### Finding the share of P replaced by As that gives Al3In2P5 (Imm2) a chosen mean nearest-neighbour distance

Our task is to find the share of P replaced by As for which the mean nearest-neighbour distance of Al3In2P5 (Imm2) comes to 2.43 Å, allowing a deviation of 0.01 Å. The calculations are done with MACE-MPA-0 in MACE. Keep in mind that the search is limited to the settings 0, 40, 60, 80 and 100 %, because runs can only be carried out at these.

We begin at 0 % and obtain 2.41 Å.

With the starting setting at one extreme and its result too low, the remaining options all lay in one direction. Following that direction, 40 % was run next and gave 2.43 Å.

This meets the target within the tolerance, and the search stops here. All together, two runs were made.